Among 15 crystals that contain gallium, we seek one whose band gap is 0.314 eV, to within 0.060 eV. Each candidate is calculated in turn with PBEsol, using VASP 6.6.1.

For each candidate, the mean nearest-neighbour distance has already been calculated. The table gives these values.

| candidate | structure | mean nearest-neighbour distance (Å) |
|---|---|---|
| Ga3InN4 | Pmn2_1 | 1.962 |
| Ga3InSb2As2 | P3m1 | 2.558 |
| Ga6SbAs5 | P3m1 | 2.471 |
| Ba4AlGa3Si4H4 | P3m1 | 2.127 |
| AlGa4AsP4 | R3m | 2.365 |
| AlGaCu2O4 | P2/m | 1.873 |
| Al3GaInSb5 | Pm | 2.673 |
| Al5GaSb5As | Pm | 2.598 |
| LuGaO3 | R3m | 2.071 |
| CsRbGa2BrCl5 | Imm2 | 2.692 |
| Sc2Nb2AlGa3Sb4 | Cm | 2.805 |
| Ga2S3 | C2/m | 2.300 |
| Ga3Mo2 | P4/m | 2.550 |
| Ga2In2SbAs2P | Pm | 2.484 |
| BaGaBH2O3 | P6_3/m | 1.660 |

For crystals that contain gallium, earlier results indicate that the band gap is mostly smaller where the mean nearest-neighbour distance is larger. The choice of candidate is guided accordingly.

1. The first candidate is Sc2Nb2AlGa3Sb4. Its band gap comes out as 0.000 eV.
2. This is too low, so a crystal with a smaller mean nearest-neighbour distance is taken next: Al3GaInSb5, with a mean nearest-neighbour distance of 2.673 Å. It gives 0.330 eV.

With 0.330 eV, Al3GaInSb5 meets the target of 0.314 eV. The search required two runs.